Using PBE in GPAW 26.7.0, we look for the pressure at which the volume per atom of SrTi2PbO6 (Pmm2) comes to 11.563 Å³, with a tolerance of 0.040 Å³. We can only run the calculations at 0, 4, 8, 12 and 16 GPa.

The search starts at 0 GPa, where the result is 13.895 Å³. The current value is too high, and pressure lowers the volume per atom. The next setting is therefore 8 GPa. It returns 11.944 Å³. The last step goes in the right direction but not far enough, so we move on to 12 GPa. This gives 11.679 Å³. The direction is right but the step is too small. At 16 GPa, further along, the result is 11.460 Å³. The search ends here without a setting that works. Between 12 GPa and 16 GPa the result crosses 11.563 Å³, but both values fall outside the tolerance. Of the two, 16 GPa comes closest with 11.460 Å³. A straight line between them hits the target at roughly 14.1 GPa.